The task was to find the biaxial strain in the (10-10) plane that brought the volume per atom of CuScO2 (P6_3/mmc) to 12.91 Å³, within 0.05 Å³. Each run was a rigid-ion Morse calculation done in LAMMPS. We restricted ourselves to -2.4, -1.2, 0, +1.2 and +2.4 %, because no calculations could be carried out at any other setting.

As a starting point we chose 0 %. The result was 12.72 Å³. At this point the value was too low. We knew that stretching a crystal usually gives it more volume, so we chose +2.4 % as the next setting, on the side that this pointed to. It gave 13.14 Å³. From the last two points, a straight line gave about +1.1 % for the target. The nearest available setting was +1.2 %. It gave 12.93 Å³. That was close enough, and the search ended here.